**Searching among crystals that contain mercury for a target maximum zone-centre phonon frequency without LO shift**

Looking for a maximum zone-centre phonon frequency without LO shift of 120.41 cm⁻¹ within 7.00 cm⁻¹ among 9 crystals that contain mercury, calculating one candidate at a time with r2SCAN in the unnamed plane-wave code.

From earlier calculations we already know the volume per atom for every candidate. Here they are:

```
candidate	volume per atom (Å³)
Hg3BN3 (P4/mmm)	14.4
Hg2TeSe (P3m1)	32.5
CdHg2Te2Se (P3m1)	33.3
CdHgTeSe (P3m1)	32.2
Hg4SeS3 (Pmm2)	26.9
CdHgSeS (Pmm2)	27.4
Hg3PbTe4 (P-43m)	38.6
Cd3Hg2Te5 (R3m)	35.3
Zn2HgS3 (I2_12_12_1)	19.4
```

Earlier work on crystals that contain mercury suggests a rule of thumb: where the volume per atom is larger, the maximum zone-centre phonon frequency without LO shift is mostly lower. We follow it here.

Cd3Hg2Te5 goes first and gives 153.35 cm⁻¹. The last result is above the target, so the search moves to a larger volume per atom. Hg3PbTe4, with 38.6 Å³, gives 117.31 cm⁻¹. That settles it: this is the crystal we were looking for.